Calculations with EAM in LAMMPS are used to find, among 13 crystals that contain copper, a crystal whose shear modulus equals 61.49 GPa to within 1.00 GPa. Only one candidate is calculated at a time. For each candidate, the volume per atom has been obtained in earlier calculations. These values are collected in the table below.

```
candidate  structure  volume per atom (Å³)
AlCu2Ag2        Immm                 15.21
Co2NiCu2        Immm                 11.34
CoCu5Pt           Cm                 11.71
AlCo2Cu         P3m1                 12.35
CoCu            R-3m                 11.44
Co2CuPt           Cm                 11.87
Co2Cu4Ag        C2/m                 12.65
TaCu2         P6/mmm                 13.71
TaCoCu          Imma                 13.16
Co2NiCu3       P-3m1                 11.44
Cu6AuPt        Fm-3m                 12.38
CoCu2Ag         C2/m                 13.33
CoNi2Cu         Pmm2                 11.17
```

For crystals that contain copper, a larger volume per atom has been found in earlier results to go mostly with a lower shear modulus, and the selection was guided accordingly.

The search is started with Co2CuPt, which gives 54.80 GPa.

With the result below the target, Co2NiCu2 is selected next for its smaller volume per atom of 11.34 Å³. This yields 67.08 GPa.

Based on a straight line through the last two values, the target lies at a volume per atom of approximately 11.58 Å³. The closest candidate not yet calculated is CoCu5Pt, at 11.71 Å³, and its result is 55.06 GPa.

As the value falls short of the target, a candidate with a smaller volume per atom is chosen, namely CoCu (11.44 Å³), which yields 61.05 GPa.

As this value lies within the tolerance of the target, the search among the crystals was concluded with this candidate.